Target: maximum zone-centre phonon frequency without LO shift of 332.9 cm⁻¹ for ZnHgS2 (P3m1), within 2.0 cm⁻¹. Setting to vary: biaxial strain in the (0001) plane. Calculations with PET-OMat-S+D3(BJ) in UPET. We can compute at -3.6, -2.4, -1.2 and 0 % and at no other settings.

Initial setting 0 %. Got 326.5 cm⁻¹. The first run used the setting at one end of the range. Its value was too low. Only settings on one side are left, so -1.2 % is next. It gives 333.1 cm⁻¹. This meets the target of 332.9 cm⁻¹. Done after two runs. Interpolated: 332.9 cm⁻¹ exactly at about -1.16 %.